**The band gap of crystals that contain zinc and a search for a target value**

The task is to find which of 10 crystals that contain zinc comes to a band gap of 1.03 eV, allowing 0.10 eV. The candidates are calculated with r2SCAN in GPAW 26.7.0, one at a time. A separate method, PBEsol, was used to relax the crystal structures before these calculations were made. The mean atomic mass of each candidate is already known and is listed in the table below.

<table>
<tr><th>candidate</th><th>structure</th><th>mean atomic mass (u)</th></tr>
<tr><td>Zn3BeS4</td><td>P3m1</td><td>42</td></tr>
<tr><td>ScZn2GaIn2O8</td><td>Pm</td><td>43</td></tr>
<tr><td>MgZnCd2Se4</td><td>Amm2</td><td>79</td></tr>
<tr><td>ZnAg2SnS4</td><td>Aem2</td><td>66</td></tr>
<tr><td>Mg3ZnSe2S2</td><td>Cmmm</td><td>45</td></tr>
<tr><td>ZnPd</td><td>P4/mmm</td><td>86</td></tr>
<tr><td>V2ZnCdO7</td><td>C2</td><td>36</td></tr>
<tr><td>ZnNi3C</td><td>Pm-3m</td><td>51</td></tr>
<tr><td>ScZnAu6</td><td>Cm</td><td>162</td></tr>
<tr><td>Zn3Se2S</td><td>P3m1</td><td>64</td></tr>
</table>

Earlier results for crystals that contain zinc show that those with a higher mean atomic mass mostly have a lower value of the band gap. This was used to guide the choice of candidates.

ScZnAu6 is calculated first, with a result of 0.00 eV. This is too low, so the next candidate has a lower mean atomic mass: ZnPd, with 86 u. It gives 0.00 eV. Since the result is below the target, a crystal with a lower mean atomic mass is chosen next. This is ZnNi3C, whose mean atomic mass is 51 u, and it gives 0.00 eV. The result lies below the target, so V2ZnCdO7 is tried next, as its mean atomic mass is lower (36 u). It gives 2.71 eV. A linear estimate points to a mean atomic mass of about 45 u. Among the remaining crystals, Mg3ZnSe2S2 is closest (45 u). For it, 1.71 eV is found. Since no untried candidate has a mean atomic mass between 45 u and 51 u, which is where the results and the search rule place the wanted crystal, the search ends without a result. Mg3ZnSe2S2 came closest, with 1.71 eV.